The goal is a mean nearest-neighbour distance of 2.3577 Å for PdS (P4_2/m), with a tolerance of 0.0030 Å, and the setting we vary is the pressure. Each run is a PBE calculation in CP2K. The set of possible runs is limited to 0, 3, 6 and 12 GPa.

At 12 GPa, the first calculation comes out at 2.2981 Å. The value so far is too low. We know that pressure usually brings the atoms closer together, so the next setting should lie on the side that corrects this. That points to 6 GPa, which gives 2.3286 Å. A straight line through the last two results hits the target at roughly 0.3 GPa. The nearest setting to that is 0 GPa, which gives 2.3589 Å. So the result falls within the tolerance, and the search is finished after three runs.